Which of 10 crystals of three elements had a mean nearest-neighbour distance of 2.5768 Å, within 0.0200 Å? We calculated one candidate after another with SevenNet-0 in SevenNet. Each candidate's mean atomic mass, known beforehand, is listed here.

```json
[
  {"candidate": "SnSiO4", "structure": "C2/m", "mean atomic mass (u)": 35},
  {"candidate": "TaW2Mo2", "structure": "I4/mmm", "mean atomic mass (u)": 148},
  {"candidate": "Zn4TeS3", "structure": "Cm", "mean atomic mass (u)": 61},
  {"candidate": "LiGa2Ni", "structure": "Heusler", "mean atomic mass (u)": 51},
  {"candidate": "Pd2SiGe", "structure": "P4mm", "mean atomic mass (u)": 78},
  {"candidate": "Pd8SiGe3", "structure": "P-6m2", "mean atomic mass (u)": 91},
  {"candidate": "Cr2WB3", "structure": "C2/m", "mean atomic mass (u)": 53},
  {"candidate": "Sc3PbB", "structure": "Pm-3m", "mean atomic mass (u)": 71},
  {"candidate": "Rb2RuF6", "structure": "P-3m1", "mean atomic mass (u)": 43},
  {"candidate": "YAlO3", "structure": "R32", "mean atomic mass (u)": 33}
]
```

We relied on a trend seen earlier for crystals of three elements, where those with a higher mean atomic mass mostly also had a larger mean nearest-neighbour distance.

The search began with Pd2SiGe, at 2.4670 Å. Since the result was too low, we chose Pd8SiGe3, with a higher mean atomic mass of 91 u. It gave 2.5790 Å. This was the crystal the search had been looking for, found after two runs.